**Selecting from crystals of space group P2_13 by density**

Calculations with PBE in VASP are run on 13 crystals of space group P2_13 in turn. The aim is a density of 6.021 g/cm³. The tolerance is 0.300 g/cm³.

The search uses the known mean atomic mass of each candidate, given below.

| candidate | mean atomic mass (u) |
|---|---|
| InSe | 97 |
| FeSi | 42 |
| SrB | 49 |
| MoS | 64 |
| WBi | 196 |
| BO | 13 |
| Sn | 119 |
| Zn | 65 |
| P | 31 |
| HfBr | 129 |
| Ga | 70 |
| KI | 83 |
| Na3SbTe3 | 82 |

Among crystals of space group P2_13, a higher mean atomic mass mostly goes with a higher density. The search uses this to choose the next candidate.

The first candidate is KI. Its density comes out as 3.225 g/cm³. The value falls short of the target. A crystal with a higher mean atomic mass is chosen next: Sn, at 119 u. It gives 6.993 g/cm³. The linear estimate through the last two points is a mean atomic mass of about 110 u. No remaining candidate matches it exactly. InSe is nearest, at 97 u, and gives 6.203 g/cm³. The sought crystal has been found. No further candidates are checked.